The question is which of 13 crystals of four elements has a volume per atom of 17.017 Å³, within 0.700 Å³. The volume per atom is calculated for one candidate at a time with PBEsol in VASP. The mean atomic mass is already known for every candidate and is listed below.

```
candidate    structure  mean atomic mass (u)
Ge2SnTeSe2        Imm2                 91.59
Ga2In2As3P        Fmm2                 78.10
Sr2ZrTiO6        Fm-3m                 41.03
Ti2Ta2NbIr5     P4/mmm                151.16
TiTaAl4Ni2        Pmm2                 56.77
ZnInAsTe           R3m                 95.68
TaCr2MoN4         Pmm2                 54.62
Zn3HgTe2Se2         Cm                101.23
Hg2Ge2N3Cl3         R3                 69.48
SiGeSn2O8         P2_1                 38.84
Mn2AgAuAs2       P-4m2                 94.09
YScAlN3           C2/c                 33.81
ZnSiBi2O6           R3                 60.74
```

Among crystals of four elements, mean atomic mass and volume per atom mostly rise together according to earlier results. This trend was used to pick the next candidate. The search begins with Ge2SnTeSe2. Its volume per atom comes out as 24.860 Å³. To bring the result down, TaCr2MoN4 was tried, having a lower mean atomic mass of 54.62 u. It gives 9.132 Å³. A linear estimate from the last two results places the target near a mean atomic mass of 73.15 u. The closest remaining candidate is Hg2Ge2N3Cl3, at 69.48 u, which gives 17.042 Å³. This crystal meets the tolerance and is the one that was looked for.